**Finding the biaxial strain in the (11-20) plane that gave Ti6ZnSn (P-6m2) a set density**

Task: find the biaxial strain in the (11-20) plane at which the density of Ti6ZnSn (P-6m2) reached 5.72 g/cm³, within 0.01 g/cm³. Calculations were run with PBE in SIESTA. Settings available for the runs: -1, -0.5, 0, +0.5 and +1 %. Nothing in between could be run.

The first run, at 0 %, gave 5.67 g/cm³.

Since the value was too low and stretching a crystal usually lowers its density, the setting was moved to -0.5 %. That run gave 5.70 g/cm³.

A straight line through the last two runs reached the target at about -0.83 %. The nearest available setting was -1 %, which gave 5.73 g/cm³.

With 5.73 g/cm³ at -1 %, the target was met. Search complete after three runs.